Target: a maximum zone-centre phonon frequency without LO shift of 254.5 cm⁻¹, within 10.0 cm⁻¹. Candidates: 11 crystals of space group P2/m. Each is calculated in turn with GFN1-xTB in tblite.

The mean atomic mass is known for all candidates and is given here.

\begin{tabular}{lr}
\hline
candidate & mean atomic mass (u) \\
\hline
HfTi5N6 & 41.8 \\
Si3Ge & 39.2 \\
Ti7MoN8 & 33.9 \\
NbMoS4 & 52.8 \\
SiGe3 & 61.5 \\
Ti6CN5 & 30.8 \\
IrRu3O8 & 52.0 \\
HfTi7N8 & 39.1 \\
Si5Sn & 43.2 \\
TaW7 & 183.5 \\
Ge3Sn & 84.1 \\
\hline
\end{tabular}

For crystals of space group P2/m, earlier results indicate that the maximum zone-centre phonon frequency without LO shift is mostly lower where the mean atomic mass is higher. The search uses this to decide which candidate to try.

Run 1 is Ti6CN5. Its maximum zone-centre phonon frequency without LO shift comes out as 541.2 cm⁻¹.

Too high. Next is a crystal with a higher mean atomic mass, TaW7 at 183.5 u. Result: 258.2 cm⁻¹.

This crystal meets the target. Done.